## Finding a crystal of the desired surface energy among films with (11-20) faces

The question was which of 9 films with (11-20) faces had a surface energy of 2.0 J/m², within 0.1 J/m². The surface energy was calculated with EAM in LAMMPS, one candidate at a time.

The table below lists the mean nearest-neighbour distance of the candidates, taken from earlier calculations.

| candidate | crystal structure | film | mean nearest-neighbour distance (Å) |
|---|---|---|---|
| Al2NiAg(11-20) | R3m | 7.1 Å | 2.62 |
| FeCo(11-20) | R-3m | 8.7 Å | 2.47 |
| AuPt(11-20) | WC type | 7.0 Å | 2.66 |
| FeCu(11-20) | R-3m | 6.2 Å | 2.50 |
| AlCu(11-20) | R-3m | 8.2 Å | 2.57 |
| Ni2Cu5(11-20) | R-3m | 6.3 Å | 2.50 |
| AgAu2Pd(11-20) | P-6m2 | 4.3 Å | 2.67 |
| PdPt(11-20) | R-3m | 5.5 Å | 2.62 |
| CoNiCu(11-20) | P3m1 | 5.0 Å | 2.47 |

For films with (11-20) faces, earlier work had found that the surface energy tended to be lower when the mean nearest-neighbour distance was larger. This served as a guide in choosing candidates.

A first calculation, for FeCu(11-20), gave a surface energy of 1.7 J/m².

As the value was below the target, FeCo(11-20) was calculated next, having a smaller mean nearest-neighbour distance, 2.47 Å. It gave 2.0 J/m².

This result met the target of 2.0 J/m² within the tolerance, so the crystal sought had been identified after two runs.